This exercise finds the biaxial strain in the (100) plane giving In2Ni6BiSb (Pmm2) an in-plane stress of 0.9 GPa, within 0.2 GPa. All runs are PBEsol calculations in SIESTA 5.4.2. Only the settings -1, -0.5, +0.5 and +1 % are available for runs.

A first run at +1 % returns 1.7 GPa. So far the result is too high. We know that more stretching needs more tensile stress. This points to +0.5 % as the next setting, which gives 0.9 GPa. The value is close enough to the target, so the search ends after two runs.